At what pressure does the band gap of AlP (zinc blende) reach 1.659 eV, within 0.007 eV? Calculations with RPBE+D3 in VASP 6.6.1 were used to find out. Bear in mind that we can only look at 0, 1.5, 3 and 6 GPa, since those are the settings for which runs can be done here.

A first calculation at 6 GPa yields 1.546 eV. The first run sat at one end of the available settings and its value came out too low. That leaves only the settings on one side, so the next run uses 1.5 GPa, which gives 1.645 eV. The last step went the right way but not far enough, so the next run is at 0 GPa, further on. It gives 1.681 eV. Neither 0 GPa nor 1.5 GPa gives a result within the tolerance, although these two neighbours enclose the target of 1.659 eV. A straight line between their results reaches the target near 0.9 GPa. The best available setting is 1.5 GPa, which gives 1.645 eV.